### Finding the pressure that gives La (hcp) a set product of resistivity and mean free path

We calculate the product of resistivity and mean free path of La (hcp) with r2SCAN in the unnamed plane-wave code at several values of the pressure until it equals 6.9 ×10⁻¹⁶ Ω m² within 0.1 ×10⁻¹⁶ Ω m². Runs can be made at 0, 2, 4 and 8 GPa only.

Start at 0 GPa, which gives 9.6 ×10⁻¹⁶ Ω m².

With the extreme setting the value is too high, which leaves settings on one side only. 2 GPa comes next and gives 9.4 ×10⁻¹⁶ Ω m².

Still short of the target, so the next run goes further, to 4 GPa, and gives 8.3 ×10⁻¹⁶ Ω m².

The last two runs, joined by a straight line, point to about 6.5 GPa. At 8 GPa, the closest available, the result is 6.9 ×10⁻¹⁶ Ω m².

This is within the tolerance of the target, so the search ends.